The hunt through crystals of space group P6_3/mmc that contain nitrogen for a given minimum direct gap

One by one, 14 crystals of space group P6_3/mmc that contain nitrogen can be calculated with PBEsol in VASP. The question is which of them has a minimum direct gap of 1.56 eV, within 0.06 eV.

Each candidate's volume per atom has been calculated before. The values are as follows.

```
candidate	volume per atom (Å³)
MgWN2	9.6
YN	16.7
AlN	9.8
ZnMoN2	9.7
ScN	13.2
LuN	15.2
Hf2SN2	13.8
WN2	9.4
Sc2GaN3	12.5
CrBeN2	7.0
LaN	20.9
MoN2	9.3
Ba3SbN	31.7
Li3N	8.4
```

A pattern from earlier results for crystals of space group P6_3/mmc that contain nitrogen helps here: those whose volume per atom is larger mostly have a minimum direct gap that is smaller. For LaN, the first candidate, the result is 0.21 eV. The result is too low. Aiming higher, we pick a candidate with a smaller volume per atom, namely MoN2 with 9.3 Å³, and obtain 1.30 eV. The result lies below the target. We move to a crystal with a smaller volume per atom, CrBeN2 (7.0 Å³), and get 1.56 eV. That is close enough to the target to end the search, after three runs, with this crystal.